Among 13 crystals that contain niobium, we look for one that reaches a longitudinal speed of sound of 8.0 km/s, within 0.1 km/s, calculating each candidate with PET-OMat-S in UPET. The following table shows the mean atomic mass, known in advance for every candidate.

| candidate | mean atomic mass (u) |
|---|---|
| Nb2VCN2 (Amm2) | 46 |
| NbW6 (C2/m) | 171 |
| TaNb4P5 (Amm2) | 71 |
| Nb3Co (Pm-3n) | 84 |
| Nb3AsP2 (Imm2) | 69 |
| TiTaNb2N4 (P4/mmm) | 59 |
| TiTa2NbO8 (Cmm2) | 53 |
| Nb2Co3Ru3 (P-4m2) | 83 |
| TiNbN2 (P2/m) | 42 |
| ZrNb2PdSi4 (Pm) | 62 |
| ZrTi2NbB8 (Cmmm) | 31 |
| Ti2NbMoSi4 (Pmm2) | 50 |
| Nb2W2As3P5 (Cm) | 78 |

To choose among the candidates, the search uses what earlier results show for crystals that contain niobium, namely that a higher mean atomic mass mostly comes with a lower longitudinal speed of sound.

1. A first calculation for Nb3Co yields 5.9 km/s.
2. The value falls short, so the search moves to a lower mean atomic mass. ZrTi2NbB8, at 31 u, returns 10.0 km/s.
3. A straight line through the last two results puts the target at a mean atomic mass of about 57 u. Among the crystals left, TiTaNb2N4 comes nearest with 59 u, and it gives 6.8 km/s.
4. The result lies below the target. We therefore turn to TiNbN2, whose mean atomic mass of 42 u is lower, and obtain 8.0 km/s.

This value meets the target of 8.0 km/s, so the search has found its crystal.